Among 8 crystals of space group P4/mmm that contain nitrogen, I searched for one whose Fermi velocity is 7.846 ×10⁵ m/s to within 0.200 ×10⁵ m/s. Each candidate was calculated separately with LDA in VASP 6.6.1. I took the structures from an earlier relaxation at the PBEsol level. Below, each candidate is shown with its mean atomic mass, known in advance.

\begin{tabular}{lr}
\hline
candidate & mean atomic mass (u) \\
\hline
TiCrN2 & 32.0 \\
TaNbCN & 75.0 \\
Ti2CN & 30.4 \\
ZrHfN2 & 74.4 \\
ZrHfCN & 73.9 \\
ZrCrCN & 42.3 \\
TiVN2 & 31.7 \\
TaWCN & 97.7 \\
\hline
\end{tabular}

I guide the choice by a trend seen in earlier results for crystals of space group P4/mmm that contain nitrogen: those with a higher mean atomic mass mostly have a higher Fermi velocity.

I started with TaNbCN and obtained 8.541 ×10⁵ m/s. The result is above the target. Next came ZrHfCN, with a lower mean atomic mass of 73.9 u, which gave 8.444 ×10⁵ m/s. Since the value exceeds the target, I took ZrCrCN, whose mean atomic mass is lower at 42.3 u. The result was 3.347 ×10⁵ m/s. I stopped after three runs without finding the crystal. Given the search rule and my results, its mean atomic mass should lie between 42.3 u and 73.9 u, and every untried candidate falls outside that range. The best I reached was 8.444 ×10⁵ m/s for ZrHfCN.